This entry records a search for the pressure that brings the lattice parameter c of TiMoSiC (R3m) to 19.5321 Å, with a tolerance of 0.0070 Å. Each run uses PET-OMat-S in UPET. Calculations are available only at 0, 1.5, 3 and 6 GPa.

The search begins at 0 GPa, which gives 19.6789 Å. At this stage the result is too high. It is known that pressure usually shortens the lattice parameters, so the search moved to 1.5 GPa, which gave 19.6430 Å. A linear estimate from the last two runs puts the target at roughly 6.1 GPa. The closest setting available is 6 GPa, and it gives 19.5339 Å. This lies within the tolerance, so the search ends here.

Below is the full set of runs, listed in the order performed.

| pressure (GPa) | c (Å) |
|---|---|
| 0 | 19.6789 |
| 1.5 | 19.6430 |
| 6 | 19.5339 |